Worked exercise: searching hafnium-doped crystals that contain gold for a given change in volume per atom

Which of 8 hafnium-doped crystals that contain gold has a change in volume per atom of 0.755 %, within 0.030 %? The change in volume per atom is calculated with PBEsol in the unnamed code, one candidate at a time.

Earlier calculations give the distance to the site's neighbours of each candidate, listed in the table below.

| candidate | crystal structure | defect | mean distance to neighbours (Å) |
|---|---|---|---|
| Au5Sn | R32 | Hf-doped, cell of 24 atoms | 2.9321 |
| ThAu | Cmcm | Hf-doped, cell of 24 atoms | 2.9290 |
| Ti3Au | Pm-3n | Hf-doped, cell of 32 atoms | 2.9688 |
| Ti2CuAuSi4 | P-4m2 | Hf-doped, cell of 32 atoms | 2.8069 |
| Ta3Au | Pm-3n | Hf-doped, cell of 32 atoms | 3.0346 |
| NbAu2 | P6/mmm | Hf-doped, cell of 27 atoms | 2.9802 |
| TiAu2 | I4/mmm | Hf-doped, cell of 27 atoms | 2.8252 |
| Au | fcc | Hf-doped, cell of 27 atoms | 2.8735 |

Since earlier results for hafnium-doped crystals that contain gold show the change in volume per atom mostly falling as the distance to the site's neighbours rises, we choose candidates with this in mind.

1. A calculation for Hf-doped TiAu2 comes first and yields 1.163 %.
2. We are above the target, so we move to Hf-doped Au, with a larger distance to the site's neighbours of 2.8735 Å. Its result is 0.746 %.

This is the crystal we were looking for, so the search ends after two runs.